Which of these 9 films with (100) faces has a minimum direct gap of 4.375 eV, to within 0.080 eV? We work through them one at a time with PBE in VASP 6.6.1.

The table below lists the mean nearest-neighbour distance of each candidate, taken from earlier calculations.

| candidate | crystal structure | film | mean nearest-neighbour distance (Å) |
|---|---|---|---|
| In5AsP4(100) | I-4m2 | 4.2 Å | 2.53 |
| In5SbAs2P2(100) | Imm2 | 8.7 Å | 2.62 |
| Ga5Sb4As(100) | Imm2 | 6.5 Å | 2.61 |
| In4SeS5(100) | C2 | 14.6 Å | 2.57 |
| Al2GaAs2P(100) | Imm2 | 8.0 Å | 2.39 |
| Zn3Cd2TeSe4(100) | Imm2 | 4.2 Å | 2.48 |
| Al5As4P(100) | Imm2 | 6.0 Å | 2.42 |
| Al2O3(100) | C2/m | 11.6 Å | 1.80 |
| TaNbO5(100) | Pmn2_1 | 5.8 Å | 1.88 |

Earlier results for films with (100) faces show that those with a larger mean nearest-neighbour distance mostly have a smaller minimum direct gap. We use this to guide the choice among the candidates.

The first candidate is In5AsP4(100). Its minimum direct gap comes out as 1.684 eV.

To bring the value up we choose a smaller mean nearest-neighbour distance: TaNbO5(100) has 1.88 Å and gives 2.518 eV.

Too low. The next candidate is Al2O3(100), with a smaller mean nearest-neighbour distance of 1.80 Å, and it gives 4.423 eV.

With 4.423 eV, Al2O3(100) meets the target of 4.375 eV, so we stop here after three runs.